Which biaxial strain in the (0001) plane gives ZrTiS4 (P-3m1) the density we want?

For ZrTiS4 (P-3m1), the aim is a density of 3.48 g/cm³, within 0.01 g/cm³. The question is what biaxial strain in the (0001) plane gets there, and r2SCAN+D3(BJ) calculations in VASP answer it. The calculations can only be run at a fixed set of settings: -2.4, -1.2, 0, +1.2 and +2.4 %.

To begin with, a calculation at 0 % yields 3.54 g/cm³.

The result so far is too high, and physics points the way: stretching a crystal usually lowers its density. Moving accordingly to +2.4 % gives 3.42 g/cm³.

Drawing a straight line through the last two results points to roughly +1.2 %. The closest setting on offer, +1.2 %, yields 3.48 g/cm³.

That is within the tolerance, so the search ends after three runs.